## Tuning the lattice parameter a of TaSbO5 (I4mm) through the pressure

In this exercise we ask at which pressure the lattice parameter a of TaSbO5 (I4mm) reaches 5.3267 Å, within 0.0010 Å. We answer the question with PBE calculations in VASP. Only 0, 1.5, 3 and 4.5 GPa are available as settings for the runs, and any answer must be chosen from among them.

A first run at 0 GPa gives a value of 5.3345 Å. Since the value is too high and pressure usually shortens the lattice parameters, there is no need to test settings on the other side. The next run, at 1.5 GPa, produces 5.3260 Å.

That is close enough to the target of 5.3267 Å, and the search stops after two runs. Interpolated between the runs, the setting for exactly 5.3267 Å comes out at around 1.38 GPa.